The search covers 11 crystals that contain cadmium for a bulk modulus of 85.6 GPa, within 2.0 GPa. Each candidate is run separately with PET-OMAD-S in UPET. Earlier calculations give the volume per atom of each candidate:

| candidate | structure | volume per atom (Å³) |
|---|---|---|
| CdSO4 | Cmcm | 13.242 |
| Zn2CdS3 | P3m1 | 20.969 |
| MgCdSeS | Pc | 25.265 |
| ZnCd3HgTe5 | P1 | 32.962 |
| In2Cd3Pt3 | Pmm2 | 17.811 |
| ZrCd3 | I4/mmm | 20.441 |
| Ca2CdH6 | I4/mmm | 10.810 |
| Zn3CdSe4 | P-43m | 23.742 |
| Cd8TeSe3S4 | P3m1 | 27.091 |
| HgCdTe2 | P6_3mc | 34.445 |
| HgCdTe2 | P3m1 | 34.435 |

Since a larger volume per atom has mostly meant a lower bulk modulus for crystals that contain cadmium in earlier results, the next candidate is picked by its volume per atom.

Starting with ZnCd3HgTe5, the calculated bulk modulus is 41.6 GPa. To go up, the next choice is In2Cd3Pt3, whose volume per atom of 17.811 Å³ is smaller. It gives 120.3 GPa. From the last two results, a straight line points to a volume per atom near 24.491 Å³. Zn3CdSe4 is nearest among those left, with 23.742 Å³, and gives 59.0 GPa. The linear estimate from the last two results is a volume per atom of about 21.168 Å³. The closest remaining candidate is Zn2CdS3, at 20.969 Å³: 68.8 GPa. The result is too low. Next comes ZrCd3, whose volume per atom is smaller (20.441 Å³). It gives 82.0 GPa. Search closed without a match. The results so far and the search rule place the wanted crystal at a volume per atom between 17.811 Å³ and 20.441 Å³, but none of the untried candidates falls in that range. The closest result was that of ZrCd3, at 82.0 GPa.